The question here is which biaxial strain in the (0001) plane gives HfSeS (P3m1) a maximum zone-centre phonon frequency without LO shift of 332 cm⁻¹, within 1 cm⁻¹. I calculated it with MACE-MPA-0+D3(BJ) in MACE. The only settings available for runs are -3.6, -2.4, -1.2 and 0 %.

I began with 0 % and got 308 cm⁻¹.

Since the starting setting was already an extreme one and the result was too low, I could only move in one direction. The next run, with -1.2 %, gives 316 cm⁻¹.

From a linear estimate over the last two runs, the target should be near -3.6 %. The nearest setting I can use is -3.6 %: 332 cm⁻¹.

The target of 332 cm⁻¹ is met within the tolerance, and the search stops.